This section locates, by PBE+D3(BJ) calculations in VASP, the pressure for which the effective hole mass of AlCl3 (C2/m) equals 1.39 mₑ within 0.01 mₑ. Calculations are available only at 0, 1, 2 and 4 GPa.

Starting at 0 GPa, we obtain 1.59 mₑ. Because the first run, at the end of the range, produced a value above the target, the search continued on the only side left. The run at 1 GPa gave 1.45 mₑ.

The change went the right way but fell short. Continuing to 4 GPa gives 1.30 mₑ. A straight line through the two most recent points meets the target near 2.2 GPa. The run at 2 GPa, the nearest possible setting, yields 1.38 mₑ. With this, the search for 1.39 mₑ is complete after four runs.

All runs are collected in the table below, in the order of execution.

| pressure (GPa) | hole mass (mₑ) |
|---|---|
| 0 | 1.59 |
| 1 | 1.45 |
| 4 | 1.30 |
| 2 | 1.38 |